Which of these 12 crystals of four elements reaches a formation energy of −0.5801 eV/atom within 0.0800 eV/atom? Running them in turn with PBE in CP2K 2026.2.

Below is the mean nearest-neighbour distance for every candidate, taken from earlier calculations.

```
candidate    structure  mean nearest-neighbour distance (Å)
Sr2MnSnO6        P-3m1                                2.092
AlInSbAs          P3m1                                2.593
TaCrWC           P-6m2                                2.287
Ni3PtSi2Ge2       P4mm                                2.386
NaBiSeS            R3m                                2.914
InSbTe2O2         Cmmm                                2.468
TaNbMo2O8         Cmm2                                2.001
ZrHfSO            P3m1                                2.441
TaIn2SbO8           Cm                                2.020
NbBiN2Cl2         Cmmm                                2.265
BaCaTi2O6         Amm2                                2.027
PbBiSbO6          P312                                2.136
```

We pick using a trend seen before in crystals of four elements. Those with a larger mean nearest-neighbour distance mostly have a higher formation energy. The trend is not assumed beyond crystals of four elements. First calculation, Sr2MnSnO6: −2.0595 eV/atom. Under target, so larger mean nearest-neighbour distance next. Candidate InSbTe2O2, mean nearest-neighbour distance 2.468 Å. Result: −0.5496 eV/atom. That matches the target of −0.5801 eV/atom. This is the crystal we looked for.